Question: which of 11 crystals that contain indium has a volume per atom of 10.64 Å³, within 0.60 Å³? We calculate the volume per atom with LDA in CP2K 2026.2, one candidate at a time.

Known beforehand, the mean atomic mass of the candidates:

| candidate | structure | mean atomic mass (u) |
|---|---|---|
| In4Se3S | Pm-3m | 91.0 |
| Ga2In4Sb3As3 | C2 | 99.1 |
| AlGaInN3 | P3m1 | 42.3 |
| In4AsP3 | P-43m | 78.4 |
| YScInN3 | I4mm | 48.5 |
| GaIn2N3 | I-4m2 | 56.9 |
| InN | wurtzite | 64.4 |
| ScAl2In2N5 | C2/m | 39.9 |
| InBO3 | R-3c | 34.7 |
| AlGaIn2N4 | Pm | 47.8 |
| AlInP2 | P3m1 | 50.9 |

In earlier results for crystals that contain indium, mean atomic mass and volume per atom mostly rise together: a higher mean atomic mass, a larger volume per atom. That tells us where to look.

InN first. Its volume per atom is 15.27 Å³.

Too high. So next a crystal with a lower mean atomic mass: YScInN3, whose mean atomic mass is 48.5 u. It gives 12.48 Å³.

A linear estimate puts the required mean atomic mass at about 38.0 u. Among the remaining crystals ScAl2In2N5, at 39.9 u, is nearest. Its result is 10.46 Å³.

This is the crystal that was sought, with a value matching 10.64 Å³.